Which of 11 crystals of space group P-6m2 has a basal-plane Drude plasma energy of 7.170 eV, within 0.200 eV? To find out, the basal-plane Drude plasma energy is calculated with PBEsol in Quantum ESPRESSO, one candidate at a time.

What earlier calculations tell us about the volume per atom of the candidates is summarised in this table.

| candidate | volume per atom (Å³) |
|---|---|
| TaWN2 | 10.337 |
| VW2N3 | 9.536 |
| NiIrRu2 | 12.917 |
| ZrTi | 19.559 |
| TiMoN2 | 9.648 |
| CuRu3 | 13.022 |
| RhRu3 | 13.366 |
| Nb2VCN2 | 10.112 |
| PtRh3 | 13.970 |
| TiWN2 | 9.736 |
| Nb2VN3 | 9.941 |

The choice is guided by a trend seen in earlier results for crystals of space group P-6m2: those with a larger volume per atom mostly have a higher basal-plane Drude plasma energy as well.

The first candidate is Nb2VCN2, and its basal-plane Drude plasma energy comes out at 4.404 eV. That is too low, so the next candidate should have a larger volume per atom: PtRh3, with 13.970 Å³. It gives 7.147 eV. That falls inside the tolerance, so this is the crystal the search set out to find.